## Finding the pressure that gives Rb2SnBr6 (Fm-3m) the wanted volume per atom

Question: at which pressure does Rb2SnBr6 (Fm-3m) reach a volume per atom of 30.3 Å³, to within 0.2 Å³? The answer comes from LAK calculations run in VASP. We only have calculations at 0, 1, 2, 3 and 4 GPa, so those are the settings to choose from.

A first calculation at 2 GPa comes out at 31.4 Å³. The value so far is too high. Since pressure lowers the volume per atom, the next setting to try is 4 GPa, which gives 29.6 Å³. Going by a straight line through the last two runs, the target should be at about 3.2 GPa. Running at the nearest setting, 3 GPa, gives 30.4 Å³. That counts as a match for the target, and the search ends here after three runs.